Finding the biaxial strain in the (0001) plane that gives Al2S3 (R-3c) its target in-plane stress

Task for Al2S3 (R-3c): tune the biaxial strain in the (0001) plane until the in-plane stress hits 3.245 GPa, within 0.600 GPa. All runs use PBE in SIESTA 5.4.2. The only settings we can calculate are -3, -1.5, +1.5 and +3 %.

We start at +3 % and get 5.557 GPa.

We know that more stretching needs more tensile stress. With the value too high, the next setting is −1.5 %, and it returns −3.243 GPa.

Drawing a straight line through the last two points puts the target near +1.8 %. At +1.5 %, the nearest option, we obtain 2.940 GPa.

That is within the tolerance. The search takes three runs in total.